### The bulk modulus of crystals of four elements and the closest match to a target

A bulk modulus of 62.1 GPa, within 7.0 GPa, is the target for a search among 14 crystals of four elements. The calculations use PET-OMAD-S in UPET, one candidate after another. Each candidate's mean nearest-neighbour distance, as found in earlier calculations, appears in the table below.

| candidate | mean nearest-neighbour distance (Å) |
|---|---|
| AlGaInAs3 (Fdd2) | 2.48 |
| Ta3Nb3GaPt (R-3) | 2.62 |
| Zn4CdSeS4 (R3m) | 2.36 |
| Cs2ScCuCl6 (P-3m1) | 2.71 |
| Ca4In4Sb3As (R3m) | 2.93 |
| Ga2Tl2Te3Se (Cmmm) | 2.76 |
| TaNbV2O10 (P4) | 1.73 |
| ScTaNb2Re2 (Imm2) | 2.78 |
| Mg2ZnCd2Te5 (R3m) | 2.74 |
| Ti2TaVMo2 (Imm2) | 2.69 |
| Sc3GaInN5 (Cm) | 2.18 |
| Ga3BiSbP (P3m1) | 2.52 |
| Nb3V3CN5 (Cm) | 2.09 |
| In2Sb2Te5Se (Cm) | 2.90 |

Among crystals of four elements, a larger mean nearest-neighbour distance has mostly gone with a lower bulk modulus in earlier results, and the search uses this as a guide.

The calculation for Cs2ScCuCl6 comes first and yields 16.9 GPa.

To raise the result, a crystal with a smaller mean nearest-neighbour distance is taken: Ga3BiSbP (2.52 Å). Its result is 51.2 GPa.

The last two results, joined by a straight line, call for a mean nearest-neighbour distance near 2.46 Å. Among those left, AlGaInAs3 (2.48 Å) is closest. It gives 60.1 GPa.

At 60.1 GPa, AlGaInAs3 reaches the target of 62.1 GPa, after three runs.